For BiSbTe3 (R3m), the task is to tune the share of Te replaced by Se until the mean nearest-neighbour distance is 2.9097 Å to within 0.0100 Å. The calculations were done with PBE+D3(BJ) in VASP. We can only run at 0, 16.7, 50, 83.3 and 100 %, which means the closest match among those is the best we can report.

First run: 0 %, giving 3.0607 Å.

Since the first run used an extreme setting and its value was too high, the search can only move one way from there. The next run, with 16.7 %, gave 3.0027 Å.

A straight-line fit to the last two runs points to about 43 %. The nearest setting is 50 %, with a result of 2.9142 Å.

That's within the tolerance, so the search is done.

Here are all the runs described above, in the order I ran them:

<table>
<tr><th>share replaced (%)</th><th>mean nearest-neighbour distance (Å)</th></tr>
<tr><td>0</td><td>3.0607</td></tr>
<tr><td>16.7</td><td>3.0027</td></tr>
<tr><td>50</td><td>2.9142</td></tr>
</table>